**Finding the strain along [0001] under uniaxial stress at which Hf2TlC (P6_3/mmc) reaches a target transverse strain**

For Hf2TlC (P6_3/mmc), which strain along [0001] under uniaxial stress brings the transverse strain to −0.22 %? We accept a result within 0.05 %. Calculations are done with r2SCAN, using VASP 6.6.1. Only -3, -1.5, +1.5 and +3 % can be used as settings.

At −1.5 %, the first run gives 0.30 %. The current result is too high. We know that a crystal that is stretched in one direction usually shrinks across it. So we move to +1.5 %. The result there is −0.24 %. The tolerance is met, and no further run is needed. For exactly −0.22 %, interpolation gives a setting of about +1.39 %.